The question was at which strain along [001] under uniaxial stress the density of OsI2F2 (Cmmm) reaches 6.69 g/cm³, within 0.01 g/cm³. I answered it with PBE+D3(BJ) calculations in GPAW. Keep in mind that the calculations can only be done at -0.8, 0, +0.8 and +1.6 %.

First I tried −0.8 % and got 6.72 g/cm³.

With the current value too high, and given that stretching a crystal usually lowers its density, the sensible next step was 0 %. It produced 6.69 g/cm³.

With that, the target of 6.69 g/cm³ is met within the tolerance, and the search is done.